## Finding the biaxial strain in the (111) plane that gives HfOs (CsCl type) the wanted strain normal to the plane

Let's find, for HfOs (CsCl type), the biaxial strain in the (111) plane at which the strain normal to the plane is −0.888 %, allowing 0.200 % either way. The calculations are done with MACE-MPA-0 in MACE. Our options for the calculation are -2, -1, +1 and +2 %. Any answer has to be one of these.

At −2 %, the first calculation comes out at 1.703 %. So far the result is too high. We know that a crystal that is stretched in a plane usually gets thinner across it. That points us to +1 %, which comes out at −0.776 %. Here the result is inside the tolerance, and the search is done after two runs.